Which of 13 crystals of four elements has a minimum direct gap of 1.654 eV, within 0.100 eV? I calculate the minimum direct gap one candidate at a time with LDA in GPAW 26.7.0. Before these calculations, all structures were relaxed with PBE+D3(BJ). The table shows the mean atomic mass, which is known for all candidates.

```
candidate   structure  mean atomic mass (u)
ZrSn3SeS7        P3m1                 62.56
Zr2SiGeO8        Pmm2                 34.26
LiAsNF            R3m                 28.72
LiAlNCl           R3m                 20.84
GeSnBi4Te8         Cm                146.29
W2Mo2TeSe7         Pm                103.33
Ga3InTeSe3       P3m1                 86.06
LuScI2O2         P4mm                 84.29
W3MoSe4S4          Pm                 90.97
GeSn3SeS7        P3m1                 61.01
ZrHf3Se3S5         Pm                 85.33
Al4Te2SeS        P3m1                 59.27
BiSbS2I2       Pmn2_1                108.11
```

Guide for the choice: in earlier results for crystals of four elements, crystals with a higher mean atomic mass have mostly had a smaller minimum direct gap.

1. I start with Ga3InTeSe3, which gives 0.177 eV.
2. The result is below the target. Next is LiAsNF, whose mean atomic mass is lower at 28.72 u. It gives 2.323 eV.
3. From a straight line through the two latest results, the target lies near a mean atomic mass of 46.60 u. Zr2SiGeO8, with 34.26 u, is closest and gives 1.553 eV.

The search closes without a hit. Aiming at 1.654 eV, I expected the wanted mean atomic mass to fall between 28.72 u and 34.26 u, following the results so far and the search rule. No candidate left untried falls in that range. My closest result was 1.553 eV, for Zr2SiGeO8.